## Searching crystals of space group Immm that contain silicon for a wanted value of shear modulus

Out of 11 crystals of space group Immm that contain silicon, the aim was to find one with a shear modulus of 62 GPa, allowing 3 GPa. Candidates were calculated one after another with SevenNet-0 in SevenNet.

The table below lists the formation energy of each candidate, taken from earlier calculations.

```
candidate,formation energy (eV/atom)
HfSi2SnO8,-2.4913
Mn5CoSi6,-0.3191
Hf2Nb2SiN5,-1.0091
HfSi2GeO8,-2.5009
ZrSi2SnO8,-2.4207
SiGeSn2O8,-1.8365
VW3Si8,-0.4218
SiGe2SnO8,-1.8365
W2MoSi6,-0.4682
TiSi2SnO8,-2.4115
HfSiSn2O8,-2.3052
```

The choice was guided by earlier results for crystals of space group Immm that contain silicon: among them, a higher formation energy mostly came with a lower shear modulus. Starting with ZrSi2SnO8, we found a shear modulus of 117 GPa. Since the last result was too high, a candidate with a higher formation energy was taken. For VW3Si8 (-0.4218 eV/atom), 68 GPa was obtained. Being too high, the result led to the choice of Mn5CoSi6, a crystal with a higher formation energy of -0.3191 eV/atom, which yielded 61 GPa. This crystal fell within the tolerance, so the search was complete after three runs.